## Searching single layers for a chosen electron affinity

The task: find, among 12 single layers, a crystal whose electron affinity comes within 0.100 eV of 4.375 eV. Quantum ESPRESSO computes one candidate after the other with LDA. The structures come from an earlier relaxation with r2SCAN+D3(BJ). Each candidate's band gap comes from earlier calculations and appears in the table below.

| candidate | band gap (eV) |
|---|---|
| Hf2TiS6 | 0.5 |
| MgZnI4 | 2.0 |
| CdCl2 | 3.7 |
| ZrS2 | 1.1 |
| ScCl3 | 3.7 |
| ScHO2 | 4.1 |
| CdBr2 | 3.1 |
| MgI2 | 3.5 |
| Bi2S3 | 1.0 |
| ZrNCl | 1.9 |
| ZrHfS4 | 1.1 |
| Zr2Se3S | 0.5 |

For single layers, earlier results link the two properties in opposite directions: where the band gap is larger, the electron affinity is mostly smaller. That pattern steers the search. The first candidate is ScHO2, and its electron affinity comes out at 1.320 eV. Since the value lies below the target, we choose Bi2S3 for its smaller band gap, 1.0 eV. Its result is 5.610 eV. On a straight line, the target sits at a band gap around 1.9 eV. We pick ZrNCl, whose band gap of 1.9 eV comes closest, and obtain 5.023 eV. Drawing a straight line through the latest two points, we expect the target at a band gap of about 2.9 eV. CdBr2, with 3.1 eV, is the nearest choice and returns 4.314 eV. This crystal fits the target, and the search finishes after four runs.